### Screening of crystals of space group P4/mmm by net spin moment per atom

Target: net spin moment per atom of 0.22 μB, within 0.04 μB, among 9 crystals of space group P4/mmm. Method HSE06, program unnamed, one candidate per run.

Values of mean nearest-neighbour distance for the candidates are known from earlier calculations and are given in the following table.

```
candidate  mean nearest-neighbour distance (Å)
Al4CoNi3                                2.4847
SrYFe2O5                                2.1045
HfVCo2                                  2.6561
VAg3                                    2.8731
Ti2CoW                                  2.6673
FeNiPt2                                 2.6656
CoNiPt2                                 2.6490
BaYFe2O5                                2.1265
VAu3                                    2.8191
```

Previous results show that, for crystals of space group P4/mmm, the mean nearest-neighbour distances and net spin moments per atom mostly move in opposite directions: a larger mean nearest-neighbour distance goes with a smaller net spin moment per atom. The choice was made accordingly. The first candidate is SrYFe2O5. Its net spin moment per atom comes out as 1.00 μB. Above target, hence a candidate with a larger mean nearest-neighbour distance: Al4CoNi3 (mean nearest-neighbour distance 2.4847 Å) gives 0.22 μB. The crystal sought is therefore this one. No further candidates were examined.